In this part we want to find the share of O replaced by S at which the density of BaO (NiAs type) reaches 5.3 g/cm³, within 0.1 g/cm³. To answer this we ran calculations with r2SCAN in VASP 6.6.1. The runs were limited to 0, 25, 50, 87.5 and 100 %, so no other settings were available to us.

The first run, at 0 %, gives 6.2 g/cm³. The value from the first run, at the extreme setting, was too high. With only one direction left to go, we moved on to 25 %. This run gave 5.5 g/cm³. We moved in the right direction, just not far enough. Going on to 50 % gives 4.9 g/cm³. The target of 5.3 g/cm³ lies between the results for 25 % and 50 %, which are neighbouring settings, but neither result is within the tolerance. The closest one is 25 % with 5.5 g/cm³. A straight line between the two results would reach the target at about 33 %.